Which of 11 crystals that contain gallium has a band gap of 3.46 eV, within 0.08 eV? I worked through them one at a time with r2SCAN calculations in the unnamed code.

I collected the mean nearest-neighbour distance of the candidates from earlier calculations in this table:

```
candidate      structure  mean nearest-neighbour distance (Å)
Ga3InP4            Pm-3m                               2.6147
GaInCu2O4           C2/m                               1.8961
ScGaO3                Cm                               1.9404
Ga6Sb5As              Cm                               2.5881
AlGa4Sb3AsP           Cm                               2.5041
Al3GaP4            P-43m                               2.3696
Sc3Al3Ga2Pt        P-62m                               2.6681
Ga2AgAs2            Cmmm                               2.6718
Na2GaCoO4           C2/m                               2.0461
GaBi         zinc blende                               2.7513
GaIn5N6             P3m1                               2.1026
```

Among crystals that contain gallium, a larger mean nearest-neighbour distance has mostly gone with a smaller band gap in earlier results. I relied on that when picking candidates.

The first candidate is Al3GaP4, and its band gap comes out as 1.95 eV.

To bring the value up, ScGaO3 is chosen for its smaller mean nearest-neighbour distance (1.9404 Å). Result: 3.48 eV.

So this is the crystal I was looking for.